Matching a set minimum direct gap for ZrHfSe4 (single layer) by varying the strain along the line at right angles to a shortest lattice vector under uniaxial stress

This entry records a search for the strain along the line at right angles to a shortest lattice vector under uniaxial stress that brings the minimum direct gap of ZrHfSe4 (single layer) to 0.824 eV, with a tolerance of 0.010 eV. Each run uses HSEsol in VASP 6.6.1. These calculations start from structures that had already been relaxed with PBEsol. The settings open to calculation are limited to -2.4, -1.2, 0, +1.2 and +2.4 %.

The initial calculation, at 0 %, returns 1.032 eV.
This is too high, and a single run does not show which way to move, so a second run is made at +1.2 %. It gives 1.070 eV.
That step took the value further from the target. Trying the other side, at -1.2 %, gives 0.931 eV.
The last two runs, joined by a straight line, reach the target at approximately -3.0 %. The next run is therefore at -2.4 %, which gives 0.829 eV.
The run at -2.4 % gives 0.829 eV, which meets the target of 0.824 eV. This took four runs in all.

Below is the full set of runs, listed in the order performed.

```
strain (%)  minimum direct gap (eV)
0                             1.032
1.2                           1.070
-1.2                          0.931
-2.4                          0.829
```